Finding a suitable band gap among crystals that contain hafnium

One by one, 13 crystals that contain hafnium are calculated with PBEsol in CP2K, with the goal of finding a band gap of 1.18 eV within 0.20 eV. The geometries were taken from an earlier relaxation with PBE. The table below lists the mean atomic mass of each candidate, which is already known.

```
candidate           mean atomic mass (u)
ZrHf2BC2 (P3m1)                    80.51
BaSrHfTaO6 (F-43m)                 68.04
CaHfH6 (R-3m)                      28.08
Hf2SeSF4 (P4/mmm)                  68.00
HfTi3O8 (P-4m2)                    37.51
HfCoNiSi2 (F222)                   70.46
Mg2HfSiO6 (R3)                     35.12
HfO2 (P2_1/c)                      70.16
HfSn2O6 (P-3m1)                    56.88
HfTiO4 (C2/m)                      48.39
Zr3HfO8 (P-42m)                    48.35
CaHfAl2O6 (R32)                    36.85
HfCoNiSi2 (I-4m2)                  70.46
```

Within crystals that contain hafnium, earlier results link a higher mean atomic mass to a smaller band gap in most cases, which offers a guide for the search. For CaHfAl2O6, the first candidate, the calculated band gap is 3.87 eV. As the value is too high, the next candidate should have a higher mean atomic mass. For HfSn2O6, with 56.88 u, the calculation gives 1.23 eV. Since this result falls within the tolerance, this is the crystal that was sought, found after two runs.